This entry finds the pressure at which the lattice parameter c of Cd3Br4F2 (I4/mmm) reaches 8.49 Å, within 0.01 Å. Calculations with PBE in GPAW supply each value. Runs are possible at 0, 1.5, 3 and 4.5 GPa only.

The first run, at 0 GPa, gives 8.58 Å. The current value is too high. It is known that pressure usually shortens the lattice parameters. This points the search to 3 GPa, and the run there gives 8.41 Å. The last two runs, joined by a straight line, point to about 1.6 GPa. The search takes 1.5 GPa, the nearest available, and obtains 8.49 Å. This result is close enough to 8.49 Å, and the search ends after three runs.